Which of 11 films that contain tin has a surface energy of 1.616 J/m², within 0.040 J/m²? Candidates are calculated one by one, using SevenNet-l3i5 in SevenNet. Earlier calculations give the following values of mean nearest-neighbour distance for the candidates.

| candidate | crystal structure | film | mean nearest-neighbour distance (Å) |
|---|---|---|---|
| AuSn2Sb2(010) | Aea2 | 13.1 Å | 2.803 |
| SnPb2S3(110) | I4/mmm | 11.9 Å | 2.692 |
| Mg2SnO4(010) | Pbam | 9.8 Å | 1.991 |
| Ba2SnPbO6(100) | I4/m | 5.9 Å | 2.168 |
| SnSiO4(010) | Cmmm | 13.0 Å | 1.862 |
| AuSn4(001) | Ccce | 9.8 Å | 2.823 |
| SrSnP(100) | P4/nmm | 6.5 Å | 2.629 |
| SnGeSiC(11-20) | P3m1 | 7.4 Å | 2.044 |
| Ge2SnN4(010) | P2_1/m | 8.1 Å | 1.857 |
| NiPtSn2(010) | Pnnm | 10.6 Å | 2.628 |
| NiCuAgSn(100) | Pmn2_1 | 4.3 Å | 2.582 |

Earlier results for films that contain tin show that those with a larger mean nearest-neighbour distance mostly have a lower surface energy. This guides the choice of candidates.

The first calculation, for AuSn2Sb2(010), yields 0.126 J/m². The value falls short of the target. We therefore moved to Ge2SnN4(010), whose mean nearest-neighbour distance is smaller at 1.857 Å, and obtained 1.602 J/m². This is the crystal sought, and the search ends after two runs.